# Worked example: choosing from crystals that contain oxygen by density

Here we search 13 crystals that contain oxygen for a density of 7.48 g/cm³, allowing 0.20 g/cm³ either way. Every calculation is a PET-OMAD-S run in UPET, made for one candidate before moving on.

Each candidate's mean atomic mass is available in advance, and the values are set out below.

```
candidate   structure  mean atomic mass (u)
Ta2O5            Pmmn                    63
Hf3WO8          P-4m2                    71
ZrHfMo4O16       C2/m                    41
MgCO3            Pnma                    17
Ag2O            Pn-3m                    77
CrSO6            P4mm                    23
KIO3              R3m                    43
ZnCdO2          P-4m2                    52
Mg3ZnO4          Cmmm                    25
YAlO3            R-3c                    33
YGa2InO6           Cm                    44
WGe3O8           Immm                    44
BaSrZr2O6       I-42m                    50
```

For crystals that contain oxygen, earlier results indicate that the density is mostly higher where the mean atomic mass is higher. We let this steer the search. The first candidate is Hf3WO8, whose density comes out at 11.14 g/cm³. The result is above the target. The next candidate should have a lower mean atomic mass, and ZrHfMo4O16, at 41 u, gives 4.17 g/cm³. Drawing a straight line through the two most recent results, we expect the target near a mean atomic mass of 55 u. The closest remaining candidate is ZnCdO2, at 52 u, which yields 6.31 g/cm³. From a linear estimate, a mean atomic mass of about 58 u should hit the target. Of the remaining crystals, Ta2O5 is closest at 63 u, and its result is 7.61 g/cm³. That matches the target of 7.48 g/cm³, so this crystal is the one sought.